Which of 15 films that contain antimony has a surface energy of 1.70 J/m², within 0.05 J/m²? To find out, the surface energy is calculated with LDA in SIESTA, one candidate at a time.

For every candidate, the mean nearest-neighbour distance is known from previous calculations, as the following table shows.

| candidate | crystal structure | film | mean nearest-neighbour distance (Å) |
|---|---|---|---|
| K5Ba2Sb3(100) | I4/mmm | 11.6 Å | 3.41 |
| MnNiSb(110) | half-Heusler | 8.2 Å | 2.43 |
| GaSb(110) | zinc blende | 12.8 Å | 2.63 |
| ZnSiSb2(11-20) | P3m1 | 6.5 Å | 2.55 |
| Ca4SbPO(100) | I4mm | 4.5 Å | 2.47 |
| Li2RuSb2(010) | Cmcm | 7.0 Å | 2.71 |
| MnPtSb(110) | half-Heusler | 6.6 Å | 2.58 |
| OsSb2(100) | Pnnm | 8.9 Å | 2.58 |
| GeSnSb2(110) | I-42d | 8.6 Å | 2.83 |
| InSb(110) | zinc blende | 13.7 Å | 2.80 |
| CaZn2Sb2(11-20) | P-3m1 | 4.4 Å | 2.71 |
| SbO2(001) | C2/c | 11.7 Å | 2.04 |
| VGe2Sb(11-20) | R3m | 5.5 Å | 2.50 |
| NiSb2(001) | Pnnm | 7.8 Å | 2.44 |
| TiGaSb(100) | Fdd2 | 3.9 Å | 2.59 |

For films that contain antimony, previous calculations show that those with a larger mean nearest-neighbour distance usually have a lower surface energy, and the search makes use of this trend.

First in line is Li2RuSb2(010), with a calculated surface energy of 0.25 J/m².

The result falls short, which calls for a crystal with a smaller mean nearest-neighbour distance. The choice falls on SbO2(001), at 2.04 Å, and the calculation gives 1.79 J/m².

Since the value is above the target, the search moves to a crystal with a larger mean nearest-neighbour distance, namely NiSb2(001) (2.44 Å), which gives 1.26 J/m².

The value lies below the target. A smaller mean nearest-neighbour distance is needed, and MnNiSb(110), with 2.43 Å, gives 1.73 J/m².

This result is close enough to the target of 1.70 J/m², which makes this crystal the one sought.